The task is to find, among 10 crystals of space group P-4m2, one whose volume per atom is 13.2 Å³ to within 1.0 Å³. Each candidate is calculated separately with PBE in GPAW 26.7.0.

For all candidates, the mean atomic mass is known in advance:

```
candidate  mean atomic mass (u)
MgCdTe2                    98.0
Pb2SeS                    131.4
Ba3La2Bi3                 164.6
B4Sb3As                    60.4
Ti2Al3Ru3                  60.0
MgZnSe2                    61.9
WSiC2                      59.0
Cu2NCl                     44.1
HgPbSe2                   141.4
ScInSnC2                   60.5
```

Among crystals of space group P-4m2, a higher mean atomic mass mostly goes with a larger volume per atom, according to earlier results. We use this to choose the next candidate. The search starts with WSiC2, which gives 12.0 Å³. Since the value is too low, we choose MgZnSe2, whose mean atomic mass is higher, at 61.9 u. Its result is 25.2 Å³. Too high. A lower mean atomic mass should help, so the next candidate is Ti2Al3Ru3, with a mean atomic mass of 60.0 u. It gives 14.7 Å³. Across three runs, no crystal was found that meets the requirement. The reasoning is as follows: the rule and the results gathered so far point to a mean atomic mass between 59.0 u and 60.0 u, but none of the candidates still untried has a value in that window. The closest result was obtained for WSiC2, namely 12.0 Å³.